Task: find the biaxial strain in the (11-20) plane that gave Si5Ge6C (P3m1) a mean nearest-neighbour distance of 2.286 Å, to within 0.001 Å. The calculations were done with SevenNet-0 in SevenNet. Only -2.4, -1.6, -0.8 and 0 % were open to calculation, so the answer had to be chosen from among these values.

A first run was made at 0 %. It gave 2.316 Å. Given a value that was too high, and given that stretching a crystal usually moves its atoms apart, the search moved to −0.8 %. The calculation returned 2.306 Å. The linear estimate from the last two runs was about −2.40 %. The closest setting available was −2.4 %, and it gave 2.286 Å. The search was finished after three runs: at −2.4 %, the value came to 2.286 Å.

All runs from this exercise are collected in the following table in the order in which they were made.

| strain (%) | mean nearest-neighbour distance (Å) |
|---|---|
| 0 | 2.316 |
| −0.8 | 2.306 |
| −2.4 | 2.286 |